In this exercise, the lattice parameter a of 10 crystals of space group P3m1 is calculated one candidate at a time, using RPBE+D3 in GPAW 26.7.0, until one comes within 0.0300 Å of 4.0706 Å. We already know the mean atomic mass of all the candidates. The values are listed below.

| candidate | mean atomic mass (u) |
|---|---|
| SnPbP2 | 97 |
| Na2CuBr2Cl | 51 |
| AlGa2SbAs2N2 | 58 |
| Mg2PI | 52 |
| Al2PN | 25 |
| GePbP2 | 85 |
| GaInSb2 | 107 |
| Si2SnC3 | 35 |
| Ga4TeSe2S | 75 |
| Mg2PBr | 40 |

Earlier results for crystals of space group P3m1 show that those with a higher mean atomic mass mostly have a larger lattice parameter a, and we use this to guide the choice.

For Ga4TeSe2S, the first candidate, the calculated lattice parameter a is 3.8719 Å. The result is below the target, so we move to a crystal with a higher mean atomic mass. We choose SnPbP2 (97 u), which gives 4.0656 Å. That matches the target of 4.0706 Å within the tolerance, and the search is complete after two runs.